The question here is which of 14 crystals of space group P3m1 has a longitudinal speed of sound of 3.88 km/s, within 0.10 km/s. The longitudinal speed of sound is calculated one candidate at a time with SevenNet-0 in SevenNet. The following table lists the candidates together with their known mean atomic mass.

\begin{tabular}{lr}
\hline
candidate & mean atomic mass (u) \\
\hline
Al3AsN2 & 31 \\
Ti2CuAg & 67 \\
Al2AsP & 40 \\
KTiTlF6 & 45 \\
Al2NiCu & 44 \\
Ga3SbP2 & 65 \\
ZrHfNbN3 & 67 \\
ZrHfSnO6 & 54 \\
AlWN2 & 60 \\
Mg7HgTe2S6 & 51 \\
NiAg2Pt & 117 \\
ZrHfSnS6 & 65 \\
FeNiPt & 103 \\
MgZnCd2O4 & 47 \\
\hline
\end{tabular}

Among crystals of space group P3m1, a higher mean atomic mass has mostly gone together with a lower longitudinal speed of sound in earlier results. The search uses this as a guide.

1. A first calculation, for Mg7HgTe2S6, yields 4.54 km/s.
2. To bring the value down, we go to a higher mean atomic mass. The candidate Ga3SbP2, at 65 u, gives 4.34 km/s.
3. A straight line through the last two results places the target at a mean atomic mass of about 97 u. The closest remaining candidate is FeNiPt (103 u), which gives 4.41 km/s.
4. Against expectation, the result for FeNiPt is further off. The mean atomic mass is only a rough guide, and the search proceeds. Since the value is too high, the next candidate is NiAg2Pt, with a higher mean atomic mass of 117 u. Its result is 3.90 km/s.

This crystal therefore meets the requirement, which completes the search.